The question is at which pressure the lattice parameter c of SiGeC (Ima2) comes to 11.87 Å, within 0.01 Å. It was answered by calculations with SOGGA using VASP. Calculations can be performed only at the following settings: 0, 3, 6 and 9 GPa.

Initially, a value of 11.92 Å was obtained at 0 GPa. The result up to this point was too high. This, together with the fact that pressure usually shortens the lattice parameters, led to 6 GPa being calculated next, and 11.87 Å was obtained. As this falls within the tolerance, no further settings were examined.